**Searching crystals of two elements for a chosen electronic permittivity**

To find an electronic permittivity of 11.57, within 0.20, among 13 crystals of two elements, we evaluate the candidates one at a time with PBE+D3(BJ) in the unnamed code.

Previous calculations fix the band gap of every candidate. The table below gathers these results.

```
candidate  structure  band gap (eV)
BiF5            I4/m          2.076
GaS           P6_3mc          1.541
AsCl5         P2_1/c          1.369
CdCl2           R-3m          3.458
HfCl4           C2/c          3.842
AlCl3           C2/m          5.125
CdCl2      CdI2 type          3.546
PF5             I4/m          6.003
MgCl2           R-3m          5.561
WS2         P6_3/mmc          0.883
TiF4          I4/mmm          3.061
CdCl2          P-4m2          2.982
SiSe2           Ibam          1.483
```

The choice follows a trend from earlier results for crystals of two elements: those with a larger band gap mostly have a lower electronic permittivity. First in line is TiF4, with a calculated electronic permittivity of 2.86. Since the value is too low, the search moves to WS2, whose band gap is smaller at 0.883 eV. Its result is 11.63. The search therefore ends with this crystal, after two runs.